Strain along [0001] under uniaxial stress as a means of setting the density of TaCo6W (P-6m2)

For TaCo6W (P-6m2), the question is which strain along [0001] under uniaxial stress brings the density to 13.25 g/cm³, within 0.01 g/cm³. This is answered by calculations with PBEsol in VASP 6.6.1. Runs are limited to -3, -2, -1 and 0 %, and no intermediate settings are available.

A first calculation is made at 0 % and gives 13.19 g/cm³. So far the value is too low. It is known that stretching a crystal usually lowers its density. The search therefore moves to −2 %, which gives 13.32 g/cm³.

Drawing a straight line through the two most recent points gives about −0.9 % for the target. The closest setting we can use is −1 %, and it yields 13.25 g/cm³. The target value is thus reached within the tolerance, and the search ends at this point.